### GeO2 (rutile): band gap against biaxial strain in the (110) plane

We search for the biaxial strain in the (110) plane that brings the band gap of GeO2 (rutile) to 2.07 eV. The tolerance is 0.04 eV. All runs use PBEsol in Quantum ESPRESSO 7.5. We can run at -2.25, -1.5, -0.75 and 0 %. No other settings are possible.

We start at -2.25 %. The result is 2.14 eV. The first run sat at the edge of the available settings. Its value came out too high. All remaining candidates lie on one side, and -1.5 % is next. It yields 1.95 eV. The search ends without a match. Settings -2.25 % and -1.5 % are neighbours, and 2.07 eV falls between their results. Neither lies within the tolerance. Closest is -2.25 %, which gives 2.14 eV. Interpolating between the two results gives about -1.97 %.